For BAs (zinc blende), which volume per atom brings the pressure to -0.4 GPa, within 0.2 GPa? Each trial is an r2SCANh calculation in VASP. The available settings are 12.809, 13.354, 13.626, 13.684, 13.899 and 14.171 Å³. There are no runs at any other setting.

The first run is at 12.809 Å³ and gives 10.1 GPa. We know that a smaller volume means a higher pressure. With the current value too high, that points to 13.354 Å³, and the run there gives 2.9 GPa. A straight line through the last two runs reaches the target at about 13.604 Å³. The nearest available setting is 13.626 Å³, which gives -0.3 GPa. Inside the tolerance. The search finishes after three runs.